For MgTe (rock salt), the thickness of a film with (110) faces is varied until the calculated minimum direct gap equals 0.942 eV within 0.050 eV. All runs use PBEsol+D3(BJ) in GPAW 26.7.0. All structures had first been relaxed using r2SCAN, and these calculations start from the relaxed geometries. Calculations are available only at the settings 4.2, 8.4, 12.5 and 16.7 Å.

The search begins at 16.7 Å, where the result is 0.527 eV. The result of the first run, made at an end of the range, is too low. Only settings on one side are left, and 12.5 Å comes next, giving 0.652 eV. The value moved toward the target without reaching it. Continuing in the same direction, a run at 4.2 Å gives 1.544 eV. Because one of the runs at 4.2 Å and 12.5 Å is above the target and the other below it, the search continues at 8.4 Å, between them, where the result is 0.945 eV. Since this value is within the tolerance of the target value, no further runs are needed.